# Search among crystals that contain oxygen for a crystal with the wanted mean nearest-neighbour distance

This search looks for a crystal with a mean nearest-neighbour distance of 1.86 Å, within 0.02 Å, among 9 crystals that contain oxygen. Each candidate in turn gets a PBEsol calculation in Quantum ESPRESSO. The following table gives the mean atomic mass of the candidates, known before the search.

```
candidate	mean atomic mass (u)
La2HgGeO6 (P4/mmm)	64.7
SrHfAl2O6 (P4/mmm)	41.6
KAuH2O2 (Pm)	45.0
MgRh2O4 (spinel)	42.0
CoNiO3 (R-3)	33.1
Ta2ZnO6 (P4_2/mnm)	58.1
Si3GeO8 (P312)	23.7
V2AgHO6 (R3)	30.7
InAsO4 (I4_1/a)	42.3
```

The choice follows a trend in earlier results for crystals that contain oxygen: where the mean atomic mass is higher, the mean nearest-neighbour distance is mostly larger as well.

For the first candidate, V2AgHO6, the calculation yields a mean nearest-neighbour distance of 1.69 Å.

The result lies below the target. We move to a higher mean atomic mass and take SrHfAl2O6 (41.6 u), which yields 1.97 Å.

Joining the last two results by a straight line gives a mean atomic mass of roughly 37.3 u. We take CoNiO3 (33.1 u), the nearest candidate left, and obtain 1.87 Å.

With this result, the crystal matches the target, and the search finishes.